## Picking one of the crystals that contain indium by its effective hole mass

Out of 15 crystals that contain indium, which has an effective hole mass of 0.184 mₑ, within 0.040 mₑ? I computed candidates one after another with r2SCAN in VASP.

Each candidate's minimum direct gap, from earlier calculations:

```
candidate   structure  minimum direct gap (eV)
AlIn2N3          P3m1                     0.72
Al2In6AsP7       P3m1                     1.45
Al4In2P5N          Cm                     0.31
LaYIn2O6         P3m1                     2.07
GaIn5As3P3         Cm                     0.60
In3BN4             Pm                     0.46
NaInS2          I-42d                     2.54
InCl        rock salt                     1.60
In2Se3           P6_1                     1.55
Sc5InN6          P2/m                     0.92
AlGaIn6Te8       Amm2                     0.42
GaInN2           R-3m                     1.16
Sc3Al2InN6         C2                     2.17
AlIn2SbP2       I-4m2                     0.80
GaInS2            R3m                     1.45
```

For crystals that contain indium, previous calculations show minimum direct gap and effective hole mass mostly rising together: a larger minimum direct gap, a larger effective hole mass. The choice follows from that.

NaInS2 goes first and gives an effective hole mass of 0.722 mₑ. Above the target. A smaller minimum direct gap is tried with Sc3Al2InN6 (2.17 eV), which gives 0.518 mₑ. By a linear estimate the target needs a minimum direct gap of about 1.56 eV. I ran In2Se3 (1.55 eV), the nearest remaining, and got 1.107 mₑ. In2Se3 breaks the rule of thumb and moves away from the target. The minimum direct gap isn't everything. Since the value is too high, the next candidate is GaInN2, whose minimum direct gap is smaller (1.16 eV). Result: 0.607 mₑ. Joining the last two results by a straight line, the target falls at a minimum direct gap of about 0.83 eV. Next is AlIn2SbP2, at 0.80 eV: 0.178 mₑ. It matches 0.184 mₑ, which ends the search after five runs.